Which strain along [001] under uniaxial stress gives BiO2 (C2/c) the right band gap

Here we're looking for the strain along [001] under uniaxial stress that gives BiO2 (C2/c) a band gap of 1.16 eV, within 0.01 eV. The calculations are done with PBEsol in VASP. Keep in mind that the choices are 0, +1, +2 and +3 %. We can't do a run at any other setting.

The first run, at 0 %, gives 1.12 eV.

Too low on the first try, and that was at the end of the range, so there is nothing further in that direction. We go to +2 %, which comes out at 1.21 eV.

If you draw a straight line through the last two points, it reaches the target near +0.9 %. So we go to +1 %, the closest available, and get 1.16 eV.

This result meets the target within the tolerance, and with three runs made, we're finished.